For AlB2N3 (I-4m2), we vary the biaxial strain in the (001) plane until the minimum direct gap matches 3.94 eV to within 0.01 eV, calculated with MS2 in VASP. Only the settings -1.6, -0.8, 0, +0.8 and +1.6 % are admissible for the calculations.

The search begins at 0 %, with a result of 4.02 eV. The value is too high. To learn which way to move, a second run at +0.8 % is made, giving 3.96 eV.

The change was in the right direction but too small. Moving further, to +1.6 %, yields 3.90 eV. Neither +0.8 % nor +1.6 %, which are neighbours in the set of available settings, reaches the target of 3.94 eV within the tolerance, although their results lie on opposite sides of it. +0.8 % gives the closest value, 3.96 eV. A linear estimate places the target at roughly +1.07 %.

The runs, in the order carried out, are collected in the following table.

| strain (%) | minimum direct gap (eV) |
|---|---|
| 0 | 4.02 |
| 0.8 | 3.96 |
| 1.6 | 3.90 |